The question is at which biaxial strain in the (001) plane the density of CuSbS2 (Pnma) reaches 5.04 g/cm³, within 0.01 g/cm³, and MACE-MPA-0+D3(BJ) calculations in MACE are used to find it. Runs are only possible at -0.8, 0, +0.8 and +1.6 %, so the answer has to come from one of those settings.

The search begins at 0 %, which gives 5.13 g/cm³. Because stretching a crystal usually lowers its density, a result that is too high points toward +0.8 %. Running that setting gives 5.09 g/cm³. From a straight line through the last two runs, the target should be met at around +1.80 %. The closest setting is +1.6 %, and it gives 5.04 g/cm³. That is within the tolerance of the target, so the search stops here.

For reference, here are all the runs described above, in the order I made them:

```
strain (%),density (g/cm³)
0,5.13
0.8,5.09
1.6,5.04
```